The question: at which biaxial strain in its plane does the electron affinity of CaZnH4O4 (single layer) reach 1.009 eV, within 0.005 eV? We answer it with rev-vdW-DF2 calculations in CP2K 2026.2. The available settings are -1, -0.5, 0, +0.5 and +1 %. No other values can be run.

We start at -1 %. The result is 0.963 eV. As the first run was made at an end of the range and fell short, there is just one direction left to explore. Trying -0.5 % gives 0.986 eV. From the last two runs, a linear estimate gives about 0.00 %. The closest setting we can use is 0 %. This gives 1.011 eV. That is close enough to 1.009 eV. We stop here.